At what biaxial strain in the (11-20) plane does ScAlN2 (R-3m) reach a mean nearest-neighbour distance of 2.0994 Å, to within 0.0020 Å? Calculations with vdW-DF-cx in SIESTA answer this. The set of possible runs is fixed: -1, 0, +1 and +2 %.

A first calculation at +1 % yields 2.1276 Å. As stretching a crystal usually moves its atoms apart, and the result so far is too high, -1 % is tried next. It yields 2.0992 Å. That is within the tolerance, and the search is complete.